The question is which of 9 films that contain chlorine has an electron affinity of 3.7 eV, within 0.1 eV. The electron affinity is calculated with PBE in Quantum ESPRESSO, one candidate at a time.

The mean nearest-neighbour distance of each candidate is known from earlier calculations and is listed in the following table.

| candidate | crystal structure | film | mean nearest-neighbour distance (Å) |
|---|---|---|---|
| CuBiSCl2(100) | Cmcm | 6.0 Å | 2.4229 |
| CsAgCl2(001) | Cmcm | 5.8 Å | 2.7889 |
| CuCl(10-10) | wurtzite | 10.0 Å | 2.2778 |
| GaAgSbCl(11-20) | R3m | 8.7 Å | 2.5048 |
| Rb2BrCl(110) | P4/mmm | 14.5 Å | 3.4669 |
| Bi4PClO4(010) | C2/m | 7.8 Å | 2.2851 |
| CaCl2(010) | Pnnm | 13.0 Å | 2.7135 |
| AgCl(001) | rock salt | 16.8 Å | 2.7825 |
| BaCl2(110) | fluorite | 7.7 Å | 3.1245 |

Earlier results for films that contain chlorine show that those with a larger mean nearest-neighbour distance mostly have a smaller electron affinity, and this trend guided the choice.

Starting with CsAgCl2(001), the calculation gives an electron affinity of 2.6 eV.

The value being too low, the search turns to CuBiSCl2(100), which has a smaller mean nearest-neighbour distance (2.4229 Å). Its calculated value is 4.5 eV.

The straight line connecting the two most recent results reaches the target at a mean nearest-neighbour distance of about 2.5770 Å, so GaAgSbCl(11-20), with 2.5048 Å, is calculated next. It gives 3.7 eV.

This crystal is therefore the one that was sought, and the search ended there.